Goal: a transverse speed of sound of 1.91 km/s, within 0.10 km/s. Candidates: 12 crystals of space group F222. Method: PET-OMat-S in UPET 0.3.1, one candidate per run. Earlier calculations give the volume per atom of each candidate. The table lists them.

```
candidate   volume per atom (Å³)
ZnCdP4                      21.0
TiNbSi4                     14.5
TiWSi2Ge2                   14.7
TiWSi4                      13.9
ZnCdBi4                     33.9
VMoSi2Ge2                   14.2
ZnCdAs4                     24.5
Mg2ZnCd2Ni                  18.4
VSiGe                       13.8
HfTiSi2Ge2                  16.2
TiTaSi4                     14.4
ZnCdSb4                     30.7
```

We choose by volume per atom. For crystals of space group F222, a larger volume per atom has mostly gone with a lower transverse speed of sound. We begin with VSiGe and get 4.31 km/s. The result is above the target. We pick a crystal with a larger volume per atom. This is ZnCdAs4, at 24.5 Å³. It gives 1.92 km/s. So this is the crystal we wanted. It meets 1.91 km/s.